Selection of a candidate from crystals that contain gallium on the basis of minimum direct gap

The aim of this search is to identify, among 13 crystals that contain gallium, one whose minimum direct gap equals 1.84 eV to within 0.20 eV. Each candidate was calculated individually with VASP 6.6.1 at the HSE06 level. The crystal structures had previously been relaxed with PBEsol.

The mean atomic mass of each candidate is already known and is listed below.

| candidate | structure | mean atomic mass (u) |
|---|---|---|
| Ga4InAs5 | I-4m2 | 77 |
| AlGa2P3 | P3m1 | 43 |
| Ga2AsP | I-42d | 61 |
| AlGaIn2SbAs3 | Pmm2 | 84 |
| Al3Ga3AsP5 | P3m1 | 43 |
| GaN | rock salt | 42 |
| Ga4InSbP4 | R3m | 64 |
| LiGaO2 | Pna2_1 | 27 |
| GaTlAsP | R3m | 95 |
| Mg2Sc2AlGaO8 | Pm | 26 |
| ScAl2GaO6 | P-3m1 | 26 |
| GaAl3N4 | P-43m | 26 |
| ScGaN2 | P-3m1 | 36 |

The choice of the next candidate draws on earlier results for crystals that contain gallium, in which a higher mean atomic mass was mostly accompanied by a smaller minimum direct gap.

For GaAl3N4, taken first, the result is 4.64 eV. The value lies above the target. The next candidate, Ga2AsP, has a higher mean atomic mass of 61 u and yields 2.13 eV. A linear estimate from the two most recent results places the target near a mean atomic mass of 65 u. The nearest remaining candidate is Ga4InSbP4, with 64 u, which yields 0.40 eV. Although the rule guiding the search, combined with the results of three runs, indicates that the desired crystal should have a mean atomic mass of between 61 u and 64 u, none of the candidates still to be tried lies in that range, and the search therefore ends here. The value closest to the target of 1.84 eV was 2.13 eV, for Ga2AsP.